Finding the biaxial strain in the (100) plane that gives ScMnCo (Amm2) the wanted net spin moment per atom

The task is to find the biaxial strain in the (100) plane at which the net spin moment per atom of ScMnCo (Amm2) reaches 1.075 μB, within 0.006 μB. We answer this with r2SCAN+rVV10 calculations in VASP. The crystal structures had been relaxed with PBE before these calculations. You can pick from -1, 0, +1 and +2 %, and no other settings are possible for the runs.

The first setting is −1 %, which gives 0.990 μB. The first run, at the outermost setting, gave a value that is too low. With that, the search can only move in one direction. Next comes 0 %, with a result of 1.035 μB. The linear estimate from the last two runs is about +0.9 %. At +1 %, the nearest available setting, we get 1.073 μB. This value is close enough to the target, and we stop after three runs.